# On the biaxial strain in the (110) plane required for a given in-plane stress of MgZnGa4O8 (F-43m)

The question considered here is which biaxial strain in the (110) plane gives MgZnGa4O8 (F-43m) an in-plane stress of -1.89 GPa, to within 0.40 GPa. It is answered with GFN1-xTB calculations carried out in tblite. The set of settings at which calculations were possible is limited to -2.4, -1.2, +1.2 and +2.4 %.

The starting point is +2.4 %, for which the calculation returns 3.89 GPa.
Given that the present result is too high, and given that more stretching needs more tensile stress, the appropriate next setting is +1.2 %. It gives 2.01 GPa.
A linear estimate from the last two runs places the target near -1.3 %. The closest setting that can be used is -1.2 %, and there the value is -2.14 GPa.
This value meets the target of -1.89 GPa within the tolerance, so no further runs are required.